**Finding the biaxial strain in the (001) plane at which Zr2HfTiO8 (I-42m) reaches a target density**

We want the biaxial strain in the (001) plane at which Zr2HfTiO8 (I-42m) has a density of 6.454 g/cm³. A tolerance of 0.010 g/cm³ is allowed. The runs use PET-OMat-S in UPET. Runs are possible only at 0, +0.75, +1.5 and +2.25 %.

At 0 %, the first run gives 6.622 g/cm³. So far the value is too high. Physics helps here: stretching a crystal usually lowers its density. The next run therefore uses +1.5 % and gives 6.489 g/cm³. The value moved the right way. It is still short of the target. At +2.25 %, further on, it is 6.423 g/cm³. The search ends without a match. The target of 6.454 g/cm³ falls between the results for +1.5 % and +2.25 %. These are neighbouring settings, but both miss the tolerance. We report +2.25 %, which gives 6.423 g/cm³. Linear interpolation puts the target near +1.90 %.